This entry searches for the strain along [010] under uniaxial stress at which the volume per atom of Nb2W2As3P5 (Cm) is 15.75 Å³, allowing 0.02 Å³. PBEsol calculations in VASP supply the values. For reference, the settings that can be run are -2, -1, 0, +1 and +2 %. Values in between cannot be computed directly.

First run: at 0 %, the value is 15.85 Å³. So far the result is too high. It is known that stretching a crystal usually gives it more volume. That points to −2 % as the next setting, and it gives 15.66 Å³. A straight line through the last two runs reaches the target at about −1.1 %. The nearest available setting is −1 %, which gives 15.75 Å³. With this result inside the tolerance, the search is complete after three runs.